Among 11 films that contain germanium, we look for a work function of 4.522 eV, give or take 0.020 eV. The candidates are calculated one after another using PBE in Quantum ESPRESSO 7.5.

The table below lists the mean nearest-neighbour distance for every candidate, taken from earlier calculations.

```
candidate         crystal structure                    film  mean nearest-neighbour distance (Å)
Pd2SiGe(100)                 Pmn2_1                   5.2 Å                                 2.44
Pt6Si3GeSn2(100)                  –  8 Å, Sn at the surface                                 2.49
Ni3Si2Ge(001)                  Pmmn                   4.8 Å                                 2.32
MoSiGe(110)                    I4mm                   4.6 Å                                 2.53
YNi2Ge2(100)                 I4/mmm                   6.1 Å                                 2.45
ScTaGe4(110)                   F222                   4.5 Å                                 2.58
MnCoGe(11-20)              P6_3/mmc                   8.2 Å                                 2.41
RbRu2Ge2(010)                  Fddd                  10.6 Å                                 2.59
PdPtSiGe(100)                Pmn2_1                   7.2 Å                                 2.43
GeSn(010)                      Fmmm                  10.9 Å                                 2.75
Ni2SiGe(010)                 P2_1/m                   5.1 Å                                 2.28
```

We let earlier results for films that contain germanium guide the choice. In those, the ones with a larger mean nearest-neighbour distance mostly have a smaller work function.

First up is PdPtSiGe(100). Its work function is 4.647 eV. With the result above the target, the next choice is Pt6Si3GeSn2(100), which has a larger mean nearest-neighbour distance of 2.49 Å. Its result is 4.298 eV. A straight line through the last two results puts the target at a mean nearest-neighbour distance of about 2.45 Å. Of the crystals left, YNi2Ge2(100) comes nearest, at 2.45 Å, and gives 4.152 eV. This time the rule of thumb fails: YNi2Ge2(100) takes us further from the target, which shows that the mean nearest-neighbour distance alone does not decide the outcome. We continue. We need to go up, so we try a smaller mean nearest-neighbour distance: Pd2SiGe(100) at 2.44 Å, which gives 4.524 eV. With this result within the tolerance, we have found our crystal after four runs in total.